## Finding a target minimum direct gap among crystals that contain chlorine

We are looking for a crystal among 11 crystals that contain chlorine whose minimum direct gap is 3.2 eV, give or take 0.1 eV. Each candidate is calculated separately with AM05 in SIESTA. Before running these calculations, we relaxed all structures with PBEsol. Before starting, here is the mean atomic mass of every candidate, taken as known.

```
candidate,structure,mean atomic mass (u)
Na2BH4ClO4,P4/nmm,13.36
BiSeCl,Pnma,107.80
K3Mo2ClO7,P6_3/mmc,35.13
Na2InH4ClO4,P4/nmm,22.02
Na2AlH4ClO4,P4/nmm,14.70
Cs4NaLiSb2Cl12,I4/mmm,61.52
BaAlGaCl2O3,P-62c,44.12
Na2GaH4ClO4,P4/nmm,18.27
K5Br2Cl3,R-3m,46.16
K4TaAlCl12,R-3m,43.87
Ba10Br4N5Cl,R-3m,89.92
```

Within crystals that contain chlorine, earlier results link the two properties. Crystals with a higher mean atomic mass mostly have a smaller minimum direct gap, and we pick the next candidate with this in mind.

Our first candidate, Na2GaH4ClO4, gives a minimum direct gap of 4.3 eV.

To bring the result down, we choose K4TaAlCl12, whose mean atomic mass of 43.87 u is higher. Its result is 1.1 eV.

From a straight line through the last two results, the target should sit at a mean atomic mass of about 27.07 u. Na2InH4ClO4, with 22.02 u, is the nearest remaining candidate and gives 3.5 eV.

That is too high, so we move to a crystal with a higher mean atomic mass: K3Mo2ClO7, at 35.13 u. It gives 3.2 eV.

With this result, the crystal we were after has been found.